Here the task is to find which pressure gives BaHfTi2O6 (P4/mmm) a volume per atom of 11.7 Å³, within 0.1 Å³, and MACE-MPA-0 calculations in MACE 0.3.16 do the work. Keep in mind, though, that runs are possible at 0, 4, 8 and 16 GPa and nowhere in between.

First we try 0 GPa. That gives 12.2 Å³.

The value so far is too high, and since pressure lowers the volume per atom, the next setting to try is 8 GPa, which gives 11.7 Å³. So we have hit the target of 11.7 Å³ within the tolerance, and it took two runs in total.